This record covers a search among 9 films with (110) faces for a surface energy of 1.5 J/m² within 0.1 J/m². The surface energy of each candidate was calculated individually, using PET-MAD-S 1.6+D3(BJ) in UPET. The table below records the mean nearest-neighbour distance of each candidate, as obtained in earlier calculations.

| candidate | crystal structure | film | mean nearest-neighbour distance (Å) |
|---|---|---|---|
| InP(110) | zinc blende | 8.4 Å | 2.52 |
| GaAgSe2(110) | I-42d | 6.4 Å | 2.41 |
| RbK2Cl3(110) | I4/mmm | 9.5 Å | 3.12 |
| HgSe(110) | zinc blende | 6.5 Å | 2.62 |
| Ba2MgSO6(110) | Fm-3m | 8.2 Å | 1.93 |
| GaP(110) | zinc blende | 11.5 Å | 2.33 |
| TaP(110) | I4_1md | 8.2 Å | 2.46 |
| BaSrSi4(110) | C222_1 | 13.3 Å | 2.65 |
| Sc3Al2N5(110) | I4/mmm | 8.7 Å | 2.06 |

The candidates were ordered using a trend found in earlier results for films with (110) faces: those with a larger mean nearest-neighbour distance mostly had a lower surface energy.

The initial candidate, RbK2Cl3(110), yielded a surface energy of 0.2 J/m². Since the value fell short of the target, InP(110) was chosen for its smaller mean nearest-neighbour distance of 2.52 Å. The result was 0.8 J/m². To bring the value up, a smaller mean nearest-neighbour distance was needed. GaP(110), at 2.33 Å, was calculated and returned 1.0 J/m². With the result too low, the search moved to a smaller mean nearest-neighbour distance: Sc3Al2N5(110) (2.06 Å), which gave 1.5 J/m². This crystal fulfilled the target, 1.5 J/m², and the search ended after four runs.